## Control of density in ScAlO3 (I4/mcm) by pressure

At what pressure does the density of ScAlO3 (I4/mcm) reach 4.097 g/cm³, within 0.010 g/cm³? Calculations with rigid-ion Morse in LAMMPS are used to answer this. Calculations are available only at 0, 3, 6 and 12 GPa.

At 12 GPa, the first run yields 4.287 g/cm³. It is known that pressure raises the density. With the value so far too high, the search moves to 6 GPa, which yields 4.169 g/cm³. A straight line through the two latest runs meets the target at roughly 2.3 GPa. The next run is therefore at 3 GPa, the nearest available setting, giving 4.104 g/cm³. The target value 4.097 g/cm³ is reached within the tolerance, which ends the search.